The biaxial strain in the (001) plane that gives Si2GeO6 (C2) a chosen density

For Si2GeO6 (C2), the density depends on biaxial strain in the (001) plane. The aim is a value of 3.19 g/cm³, within 0.01 g/cm³. The calculations are done with PBEsol in VASP. The settings at which a calculation may be performed are restricted to -1, -0.5, 0, +0.5 and +1 %.

At 0 %, the first run yields 3.17 g/cm³.

So far the result was too low. It is known that stretching a crystal usually lowers its density. That pointed to -0.5 % as the next setting. The run gave 3.20 g/cm³.

The target is 3.19 g/cm³, and this is within the tolerance. We stop here.